Screening of crystals with the rock-salt structure for a set lattice parameter a

Among 11 crystals with the rock-salt structure, a crystal with a lattice parameter a of 5.9891 Å, within 0.0700 Å, is sought. Each lattice parameter a comes from an RPBE+D4 calculation in VASP 6.6.1, done one candidate after another. Each candidate's mean atomic mass is known beforehand and shown in the table below.

```
candidate,mean atomic mass (u)
CdO,64.2
CdS,72.2
SnSe,98.8
HgTe,164.1
InAs,94.9
CsI,129.9
CdSe,95.7
NiO,37.3
GaN,41.9
EuS,92.0
HfB,94.7
```

The choice is guided by earlier results for crystals with the rock-salt structure: those with a higher mean atomic mass mostly have a larger lattice parameter a.

Starting with NiO, the lattice parameter a comes out as 4.2256 Å.

Too low. Next comes SnSe, whose mean atomic mass is higher at 98.8 u, and it gives 5.9468 Å.

This matches the target of 5.9891 Å within the tolerance, and after two runs the crystal sought has been found.